The task is to determine the biaxial strain in the (110) plane at which the volume per atom of MgAg (CsCl type) reaches 18.18 Å³, within 0.04 Å³. This is addressed by calculations with PBEsol in the unnamed plane-wave code. Calculations are available only at the following settings: 0, +0.8, +1.6 and +2.4 %.

An initial run is made at 0 % and gives 17.71 Å³. The value so far is too low. Since stretching a crystal usually gives it more volume, the next run uses +0.8 %, which gives 17.90 Å³. The direction was correct but the step too short. Continuing to +1.6 % gives 18.08 Å³. Drawing a straight line through the two most recent results gives an estimate of about +2.04 %. At +2.4 %, the nearest setting available, the value is 18.26 Å³. The neighbouring settings +1.6 % and +2.4 % give results on either side of 18.18 Å³, and both miss the tolerance. The best available setting is therefore +2.4 %, with 18.26 Å³. On a straight line between the two results, the target corresponds to about +2.04 %.